The surface energy of films that contain lanthanum and the search for a match

There are 9 films that contain lanthanum to choose from. We want one with a surface energy of 1.676 J/m², give or take 0.040 J/m². Each candidate is calculated in turn with LDA in VASP 6.6.1.

Earlier calculations supply one number per candidate: its mean nearest-neighbour distance. The table gives these numbers.

| candidate | crystal structure | film | mean nearest-neighbour distance (Å) |
|---|---|---|---|
| LaY(11-20) | WC type | 10.7 Å | 3.40 |
| LaMgSi(110) | I4_1md | 7.7 Å | 2.70 |
| LaYO3(010) | P2_1/m | 3.7 Å | 2.16 |
| LaCl3(0001) | P6_3/m | 10.8 Å | 2.79 |
| LaNiBN(100) | P4/nmm | 5.6 Å | 1.81 |
| LaLuN2(110) | P4/mmm | 12.4 Å | 2.36 |
| LaPd2Sb2(100) | P4/nmm | 4.6 Å | 2.69 |
| LaRhO3(100) | Pnma | 8.6 Å | 2.06 |
| LaDyZnCd(110) | F-43m | 5.2 Å | 2.95 |

The choice follows a trend seen in earlier results for films that contain lanthanum. In these crystals, the surface energy mostly falls as the mean nearest-neighbour distance rises. A larger mean nearest-neighbour distance usually means a lower surface energy.

1. The search begins with LaYO3(010). The calculation gives 1.188 J/m².
2. That falls short. Next is LaNiBN(100), whose mean nearest-neighbour distance is smaller at 1.81 Å. The calculation yields 1.919 J/m².
3. A linear estimate puts the ideal mean nearest-neighbour distance at about 1.93 Å. Among those left, LaRhO3(100) is nearest with 2.06 Å. It gives 1.661 J/m².

That matches the target of 1.676 J/m². The search ends here, after three runs.